At what strain along [0001] under uniaxial stress does the minimum direct gap of Li2TaNbO6 (R-3) come to 2.81 eV, within 0.01 eV? To answer this, we carried out PBE calculations with SIESTA 5.4.2. The setting can take only the values 0, +1.5, +3 and +4.5 %, and no other values were available for the calculations.

At +1.5 %, the first calculation yields 2.86 eV. This is too high, and a single run does not show in which direction to move, so a second run was made at +4.5 %. It gives 2.73 eV. A straight line through the last two runs reaches the target at about +2.7 %. The nearest available setting is +3 %, which gives 2.81 eV. This is within the tolerance of the target, and the search ends here.